Goal: a formation energy of -0.60 eV/atom, to within 0.08 eV/atom. The candidates are 11 crystals that contain gallium. PBE+U calculations in VASP are run for one at a time.

The volume per atom of every candidate is known from earlier calculations. Here they are.

<table>
<tr><th>candidate</th><th>structure</th><th>volume per atom (Å³)</th></tr>
<tr><td>Gd2GaCu2</td><td>Cmce</td><td>20.60</td></tr>
<tr><td>Eu2Ga9Ru5</td><td>I4/mmm</td><td>16.70</td></tr>
<tr><td>EuGaSn</td><td>Cmcm</td><td>28.08</td></tr>
<tr><td>GdGaNi2Si2</td><td>Cmcm</td><td>15.36</td></tr>
<tr><td>Ca2VGaO6</td><td>Fm-3m</td><td>11.28</td></tr>
<tr><td>Mn2AlGaO5</td><td>P6_3/mmc</td><td>11.75</td></tr>
<tr><td>Gd2Ga3Cu</td><td>P6_3/mmc</td><td>19.54</td></tr>
<tr><td>Gd2HoGa4Cu4</td><td>C2/m</td><td>18.60</td></tr>
<tr><td>ZnGaCoO4</td><td>Imma</td><td>10.26</td></tr>
<tr><td>Mn2GaInO5</td><td>P6_3/mmc</td><td>13.04</td></tr>
<tr><td>Eu2Zn3Ga2Cu12</td><td>R-3m</td><td>15.33</td></tr>
</table>

We can use a trend here. Earlier results for crystals that contain gallium show that the formation energy is mostly higher where the volume per atom is larger. This points to the next candidate.

Candidate one is ZnGaCoO4. Its calculated formation energy is -1.83 eV/atom.

Too low. We move to a larger volume per atom and pick Eu2Ga9Ru5 (16.70 Å³). The result is -0.37 eV/atom.

By a straight line through the last two points, the target needs a volume per atom near 15.69 Å³. GdGaNi2Si2 is closest, at 15.36 Å³, and gives -0.57 eV/atom.

It meets the tolerance. This crystal is the answer, found after three runs.